Target: a density of 4.88 g/cm³ for GeS (R3m), to within 0.08 g/cm³, by varying the share of Ge replaced by Cd. Calculations were done with PBEsol in VASP. Only 0, 25, 50, 75 and 100 % can be used as settings for the runs.

We started at 75 %, which gives 5.64 g/cm³. That is too high, and one run does not show which way to go, so we tried 25 % next, which gives 4.85 g/cm³. That is within the tolerance of the target, so the search stops here. By interpolation, the value 4.88 g/cm³ itself lies at about 26.9 %.